### Finding the biaxial strain in the (0001) plane at which AlGaPN (P3m1) reaches a target density

Target: a density of 3.89 g/cm³ ± 0.01 g/cm³ for AlGaPN (P3m1). Runs with r2SCAN in the unnamed plane-wave code vary the biaxial strain in the (0001) plane until the target is met. Runs are possible only at -0.8, 0, +0.8 and +1.6 %.

Starting at 0 %, the calculation returns 3.85 g/cm³.

The current result is too low. It is known that stretching a crystal usually lowers its density. This points to −0.8 %, which gives 3.89 g/cm³.

The result is close enough to the target of 3.89 g/cm³. The search stops here.